The question is at which strain along [001] under uniaxial stress the mean nearest-neighbour distance of Ge5Sn2Se7 (C2/m) reaches 2.7568 Å, within 0.0004 Å. Calculations with PBEsol in GPAW answer it. Each run must use one of the settings -3, -2, -1 and 0 %.

At -3 % the result is 2.7594 Å. The first setting tried was the outermost one available. The value it produced was too high. Only one direction is left open. The next run uses -2 % and returns 2.7568 Å. This is close enough to the target. No further runs are needed.